We determine, with PET-MAD-S 1.6 in UPET, the strain along [1-100] under uniaxial stress at which SiSn (wurtzite) attains a mean nearest-neighbour distance of 2.5994 Å to within 0.0008 Å. The accessible settings are restricted to -1, 0, +1 and +2 %.

The run at +1 % returns 2.6116 Å.

The value is too high. Since stretching a crystal usually moves its atoms apart, the next setting is −1 %, which gives 2.5997 Å.

This satisfies the tolerance, and the search is complete after two runs.